We require a crystal, from 12 crystals that contain cadmium, whose Debye temperature is 289.27 K (tolerance 7.00 K). Each candidate is calculated in turn with SevenNet at the SevenNet-0+D3(BJ) level. The following table gives the known mean atomic mass for every candidate.

\begin{tabular}{lr}
\hline
candidate & mean atomic mass (u) \\
\hline
Mg2Zn3Cd2Se7 (R3m) & 73.0 \\
Cs2CdTe2O6 (R-3m) & 66.3 \\
Cd4Si3GeN8 (P1) & 44.9 \\
Mg2ZnCd2HgO6 (Cm) & 52.9 \\
MgCdS2 (R3m) & 50.2 \\
Mg2Zn3Cd2Te7 (R3m) & 97.3 \\
MgCdHg2Te4 (Pc) & 131.0 \\
Mg2Zn3Cd2S7 (R3m) & 49.6 \\
MnZnCd2Te4 (Cm) & 106.9 \\
Zn2Cd2SeS3 (R3m) & 66.3 \\
InCdBiTe (R3m) & 141.0 \\
ZnBe2Cd3Se6 (P1) & 74.5 \\
\hline
\end{tabular}

Among crystals that contain cadmium, a higher mean atomic mass has generally gone with a lower Debye temperature in earlier results, and the search is steered accordingly. The first candidate is Mg2Zn3Cd2Se7, with a Debye temperature of 205.40 K. The value falls short of the target. We therefore moved to Cd4Si3GeN8, whose mean atomic mass is lower at 44.9 u, and obtained 502.95 K. The value exceeds the target. We therefore moved to Cs2CdTe2O6, whose mean atomic mass is higher at 66.3 u, and obtained 212.04 K. This is below the target, so a crystal with a lower mean atomic mass was chosen next: Mg2Zn3Cd2S7, whose mean atomic mass is 49.6 u. It gives 286.49 K. This crystal fits the target, and the search stops here.